This section finds the biaxial strain in the (001) plane at which Mn3Ni3Sn2 (Amm2) has an in-plane stress of -4.19 GPa, within 0.40 GPa. The runs use SevenNet-l3i5 in SevenNet 0.13.0. The calculations cover only the settings -2.4, -1.2, +1.2 and +2.4 %.

The first run, at +1.2 %, gives 2.02 GPa.

The result so far is too high. Since more stretching needs more tensile stress, the next setting is -2.4 %. It gives -4.03 GPa.

This meets the target of -4.19 GPa within the tolerance. The search is complete.